The target is a band gap of 1.7 eV, within 0.2 eV. The candidates are 12 crystals of two elements. One candidate at a time is calculated with MS2 in VASP. These calculations start from structures relaxed with rev-vdW-DF2. The mean atomic mass of each candidate is already known. The table lists it.

\begin{tabular}{lrr}
\hline
candidate & structure & mean atomic mass (u) \\
\hline
MgCl2 & CdI2 type & 31.74 \\
PbO & Pmn2\_1 & 111.60 \\
WTe2 & P6\_3/mmc & 146.35 \\
PbO & P4/nmm & 111.60 \\
BN & P-6m2 & 12.41 \\
MoS2 & P6\_3/mmc & 53.36 \\
MnCl2 & CdI2 type & 41.95 \\
NiCl2 & CdI2 type & 43.20 \\
ZnCl2 & CdI2 type & 45.43 \\
PbO & wurtzite & 111.60 \\
GeO & Pmn2\_1 & 44.31 \\
MoTe2 & P6\_3/mmc & 117.05 \\
\hline
\end{tabular}

The choice of candidate follows a rule for crystals of two elements. In earlier results, a higher mean atomic mass mostly came with a smaller band gap.

1. The search starts with ZnCl2. The result is 4.7 eV.
2. The value is too high. The search moves to a higher mean atomic mass. For MoTe2, with 117.05 u, the result is 0.8 eV.
3. A result that is too low calls for a lower mean atomic mass. The candidate PbO (Pmn2_1) has 111.60 u. It yields 1.7 eV.

This crystal is the one that was looked for.